The aim here is to find, among 9 crystals of space group R3m, one with a minimum direct gap of 0.799 eV to within 0.070 eV. Each candidate gets its own vdW-DF-cx calculation in SIESTA, one after the other. For each candidate, the mean nearest-neighbour distance is known from calculations done before. The values are:

| candidate | mean nearest-neighbour distance (Å) |
|---|---|
| Al4SbAs2P | 2.4738 |
| ScInN2 | 2.1122 |
| ZrTiPb2O6 | 2.0971 |
| MgZnO2 | 1.9878 |
| RbK3SeS4 | 2.7890 |
| ScAlIn2N4 | 2.2246 |
| Cd2SeS | 2.5511 |
| KBrO3 | 1.9545 |
| HgPbS2 | 2.6414 |

Previous calculations on crystals of space group R3m show a pattern: where the mean nearest-neighbour distance is larger, the minimum direct gap is mostly smaller. This steers our choice.

Our first calculation, for MgZnO2, gives 1.758 eV.

To bring the value down to the target, we chose a crystal with a larger mean nearest-neighbour distance, namely Al4SbAs2P at 2.4738 Å. The result is 0.833 eV.

This crystal meets the target of 0.799 eV, which completes the search.